### Selecting among crystals of space group I4/mmm that contain hydrogen by bulk modulus

We search 10 crystals of space group I4/mmm that contain hydrogen for a bulk modulus of 139 GPa, allowing 4 GPa. One candidate at a time is calculated with PET-OMAD-S in UPET. Before the search, the volume per atom of each candidate is known from previous calculations, as listed below.

```
candidate  volume per atom (Å³)
Ca2ZnH6                   9.619
Li2PdH4                   8.960
HfH2                      8.483
Ca2CdH6                  10.810
Sr2HgH6                  12.364
TiH2                      6.951
Zr3TiH8                   8.478
Hf3TiH8                   8.135
ZrH2                      8.927
Ba2HgH6                  14.308
```

For crystals of space group I4/mmm that contain hydrogen, earlier results link volume per atom and bulk modulus: where the volume per atom is larger, the bulk modulus is mostly lower. This trend guides the choice.

The calculation for Ca2CdH6, the first candidate, gives 47 GPa. Too low, so we move to a smaller volume per atom. For TiH2, with 6.951 Å³, the result is 139 GPa. Its value matches the target of 139 GPa within the tolerance, so this is the crystal we were looking for.